**Debye temperature of crystals of three elements: search for a set value**

Task: among 11 crystals of three elements, find one with a Debye temperature of 264.88 K (tolerance 20.00 K). Method: PBE, in Quantum ESPRESSO, one candidate per run.

Values of volume per atom from earlier calculations are as follows.

```
candidate         structure  volume per atom (Å³)
Al4AsP3                  Cm                21.495
CuPtSb         half-Heusler                19.390
K4H3Br                Pm-3m                29.232
AlGaO3                  R32                 9.428
RbMnF3     cubic perovskite                15.899
Zn4TeSe3              P-43m                24.992
Mg3ZnO4              P4/mmm                 9.770
NaLi3I4               Pm-3m                29.434
Zn3Te2Se               Imm2                27.410
MnFePd6               Fm-3m                14.892
AlGa2As3              I-4m2                23.667
```

Earlier results for crystals of three elements show that those with a larger volume per atom mostly have a lower Debye temperature. This guides the choice among the candidates.

Run 1, Al4AsP3: 490.68 K. Since the last result is too high, the next candidate has a larger volume per atom: K4H3Br, at 29.232 Å³, giving 246.75 K. The result matches the target 264.88 K, so this is the crystal looked for. The search stops after two runs.